The density of crystals of space group P-6m2 and the search for a target value

Which of 12 crystals of space group P-6m2 has a density of 4.755 g/cm³, within 0.200 g/cm³? The density is calculated with r2SCAN+rVV10 in VASP, one candidate at a time.

Candidates with their known mean atomic mass:

```
candidate  mean atomic mass (u)
CdSnTe2                   121.6
NbMoS4                     52.8
HgPbSe2                   141.4
HfMoS4                     67.1
TaWSe4                    113.4
WMoSe2S2                   83.6
Al2SeS                     41.2
In2Bi3Sb                  163.1
ReMoS4                     68.4
TaWSe2S2                   97.8
Ga2IN                      70.1
ZrHfNi6                    77.7
```

For crystals of space group P-6m2, earlier results link a higher mean atomic mass mostly to a higher density. The next candidate is picked accordingly. The first run, for TaWSe2S2, gives 8.084 g/cm³. Too high. Next is Al2SeS, whose mean atomic mass is lower (41.2 u). Result: 2.933 g/cm³. A linear estimate places the target near a mean atomic mass of 61.2 u. Of the remaining candidates, HfMoS4 (67.1 u) is closest and yields 5.582 g/cm³. A straight line through the last two results puts the target at a mean atomic mass of about 59.0 u. Nearest among those left is NbMoS4 (52.8 u), which gives 4.646 g/cm³. This matches 4.755 g/cm³ within the tolerance, so this crystal is the one looked for.